It is to be determined at which pressure the volume per atom of SrGeO3 (cubic perovskite) is 11.13 Å³, with a tolerance of 0.04 Å³. MACE-MPA-0 calculations in MACE 0.3.16 are used for this. Calculations can be carried out only at the following settings: 0, 5, 10 and 15 GPa.

A first run was made at 0 GPa, giving 11.45 Å³. Because pressure lowers the volume per atom, a value that is too high indicates on which side the next setting should lie. The run is therefore made with 5 GPa. It gives 11.12 Å³. The tolerance is met, so the search is ended here. From interpolation between the runs, exactly 11.13 Å³ is estimated to occur at about 4.85 GPa.